Which of the crystals of space group P4_2/mnm reaches a given band gap

Which of 8 crystals of space group P4_2/mnm has a band gap of 2.53 eV, within 0.30 eV? We calculate the band gap with r2SCAN+D3(BJ) in VASP 6.6.1, one candidate after another.

Each candidate comes with a known mean atomic mass, collected in the table below.

\begin{tabular}{lr}
\hline
candidate & mean atomic mass (u) \\
\hline
N & 14 \\
Se & 79 \\
SiO2 & 20 \\
P & 31 \\
GaN & 42 \\
As & 75 \\
AlN & 20 \\
NbCl3O & 43 \\
\hline
\end{tabular}

Earlier results for crystals of space group P4_2/mnm show that those with a higher mean atomic mass mostly have a smaller band gap. This guides the choice of candidates. The first candidate is As, and its band gap comes out as 0.00 eV. The result is too low. A lower mean atomic mass points to NbCl3O, with 43 u, and the calculation gives 2.77 eV. This crystal meets the target of 2.53 eV, and the search stops.